**Search for the biaxial strain in the (010) plane at which MgAl2O4 (Imma) reaches a target density**

The target is a density of 3.407 g/cm³ for MgAl2O4 (Imma), with an accepted deviation of 0.009 g/cm³. The required biaxial strain in the (010) plane is found from a series of PBE calculations in the unnamed plane-wave code. No setting other than -1.2, 0, +1.2 and +2.4 % can be used in a run.

A first calculation at -1.2 % yields 3.589 g/cm³. The value obtained so far is too high. Since stretching a crystal usually lowers its density, the next run is made with 0 %, which gives 3.528 g/cm³. The last two runs are joined by a straight line, which meets the target at roughly +2.4 %. A run at +2.4 %, the nearest available setting, yields 3.404 g/cm³. This is within the tolerance around the target of 3.407 g/cm³, and the search is ended after three runs.